# Which crystal to pick among crystals of space group P-4m2 for a target minimum optical phonon frequency

The goal here is to find, among 17 crystals of space group P-4m2, one with a minimum optical phonon frequency of 62.25 cm⁻¹, within 4.00 cm⁻¹. Candidates were calculated one after another with PET-OMAD-S in UPET.

Previous calculations already provide the bulk modulus for all candidates. They are collected in the table.

| candidate | bulk modulus (GPa) |
|---|---|
| Si5Ge3 | 80 |
| Ga3InTl2P6 | 67 |
| NaAgHgTe2 | 37 |
| Ga3InP4 | 74 |
| Zn4Te3Se | 51 |
| Mg2SeS | 50 |
| Ni2NCl | 95 |
| Ga3InAs4 | 60 |
| Ge6SnPb5 | 42 |
| Ga3InSb4 | 46 |
| SnPbC2 | 113 |
| GaInP2 | 71 |
| Ca6As2Br3Cl3 | 39 |
| ZnCd3Te4 | 42 |
| Ga3AlAs4 | 64 |
| LiIn3As2Se2 | 40 |
| GaAl3N4 | 191 |

Within crystals of space group P-4m2, the bulk modulus and the minimum optical phonon frequency have mostly risen together in earlier results: a higher bulk modulus, a higher minimum optical phonon frequency. That helps decide where to look.

Starting with Zn4Te3Se, the calculated minimum optical phonon frequency is 46.71 cm⁻¹.

Since the value is too low, the next candidate should have a higher bulk modulus. That is Ga3AlAs4, at 64 GPa, and it yields 63.52 cm⁻¹.

That settles it. This crystal is the one looked for, after two runs in total.